I sought, among 12 crystals that contain titanium, a crystal with a density of 6.804 g/cm³ within 0.200 g/cm³. The density was computed with TPSS in VASP, one candidate at a time.

To guide the search, I use the mean atomic mass, which is known for all candidates and given below.

| candidate | structure | mean atomic mass (u) |
|---|---|---|
| ZrTiSn2O6 | Fm-3m | 47.25 |
| TiCoNiIr | Pmmm | 89.43 |
| TiN | WC type | 30.94 |
| SrCaTi2O6 | I-42m | 31.94 |
| TiSiO4 | Cmmm | 23.32 |
| Ti2TaMo3 | P4/mmm | 94.09 |
| Sr2TiNbO6 | P4/mmm | 41.20 |
| TiSiC2 | R3m | 24.99 |
| ZrTiN2 | P-6m2 | 41.78 |
| BaSrHfTiO6 | F-43m | 54.73 |
| TiTaNbN3 | P3m1 | 60.62 |
| TiNi | CsCl type | 53.28 |

In earlier results for crystals that contain titanium, the mean atomic mass and the density have mostly risen together, a higher mean atomic mass going with a higher density. I follow this trend in picking the next candidate.

A first calculation, for Ti2TaMo3, gives 9.768 g/cm³.

The result is above the target. Moving to a lower mean atomic mass, I took TiTaNbN3, at 60.62 u, which gives 9.609 g/cm³.

Too high. The next choice is therefore SrCaTi2O6, with a lower mean atomic mass of 31.94 u. Its result is 4.520 g/cm³.

A linear estimate from the last two results places the target near a mean atomic mass of 44.81 u. The closest remaining candidate is ZrTiSn2O6 (47.25 u), which gives 5.957 g/cm³.

On a linear estimate, the target corresponds to a mean atomic mass of about 56.27 u. Among the candidates not yet tried, BaSrHfTiO6 is closest with 54.73 u. Its result is 6.800 g/cm³.

I stop here, since this crystal meets the target of 6.804 g/cm³.